The isotopically pure lattice thermal conductivity at 300 K of CaS (rock salt) as a function of biaxial strain in the (111) plane, with a search for a target value

At which biaxial strain in the (111) plane does the isotopically pure lattice thermal conductivity at 300 K of CaS (rock salt) reach 24.49 W/(m K), within 0.40 W/(m K)? I answer this with PBEsol calculations in GPAW 26.7.0. Runs were possible only at -0.8, 0, +0.8 and +1.6 %, so the answer is limited to these settings.

My first run is at 0 % and yields 29.63 W/(m K). This is above the target, and one run does not show which way to move. A second run at +0.8 % gives 27.29 W/(m K).

A straight line through the last two runs reaches the target at about +1.76 %. The nearest available setting is +1.6 %, which gives 24.32 W/(m K). This falls within the tolerance, so I ended the search.